This section determines the biaxial strain in the (001) plane for which CaTe (rock salt) attains an isotopically pure lattice thermal conductivity at 300 K of 12.60 W/(m K), to within 0.40 W/(m K), using PBEsol calculations in VASP. The calculations are possible at the settings -3.6, -2.4, -1.2 and 0 % and at no others.

At 0 %, the first run gives a value of 10.61 W/(m K). With the first run at an extreme setting and its value too low, all remaining choices lay on one side. Of these, −2.4 % was taken next. Its result was 15.30 W/(m K). A straight line through the last two results reaches the target at about −1.0 %. The nearest available setting is −1.2 %, which gives 12.57 W/(m K). This is close enough to the target to end the search, which took three runs in total.

All runs described in this section appear in the following table, listed in the sequence in which they were made.

| strain (%) | lattice thermal conductivity at 300 K, single isotopes (W/(m K)) |
|---|---|
| 0 | 10.61 |
| −2.4 | 15.30 |
| −1.2 | 12.57 |